## Pressure as a control on the band gap of MgSnN2 (P3m1)

The aim here is to find the pressure at which MgSnN2 (P3m1) attains a band gap of 0.73 eV, to within 0.03 eV. The band gap is computed with HSE06 in VASP. All calculations start from crystal structures that were first relaxed with PBEsol. No settings other than 0, 4, 8, 12 and 16 GPa were considered in the runs.

We begin at 16 GPa, where the calculation yields 1.23 eV. Starting from an end setting, the search obtained a value above the target, so only settings on the opposite side remain under consideration. Of these, 8 GPa is taken next and gives 0.99 eV. From a linear estimate based on the last two runs, the target should lie near −0.7 GPa. A run at the nearest available setting, 0 GPa, gives 0.73 eV. The value falls within the tolerance, and the search stops here, having used three runs.

The runs discussed so far are gathered below, arranged in the sequence in which they were performed.

\begin{tabular}{lr}
\hline
pressure (GPa) & band gap (eV) \\
\hline
16 & 1.23 \\
8 & 0.99 \\
0 & 0.73 \\
\hline
\end{tabular}